The task is to find the strain along [11-20] under uniaxial stress at which TaS2 (R-3m) has a volume per atom of 19.335 Å³, allowing a deviation of 0.020 Å³. To do so, we perform calculations with r2SCAN+D3(BJ) in GPAW. In the present case, a calculation can be run at -3, -2, -1 and 0 % only.

Our starting point is 0 %, which gives 19.687 Å³. The value so far is too high. We know that stretching a crystal usually gives it more volume, so the next setting to try is −1 %. It gives 19.570 Å³. A straight line through the last two results reaches the target at about −3.0 %. The nearest available setting is −3 %, which gives 19.335 Å³. The value agrees with the target of 19.335 Å³ within the tolerance, which concludes the search after three runs.

All of the calculations described above are gathered below, listed in the order in which they were made.

```
strain (%)  volume per atom (Å³)
0                         19.687
−1                        19.570
−3                        19.335
```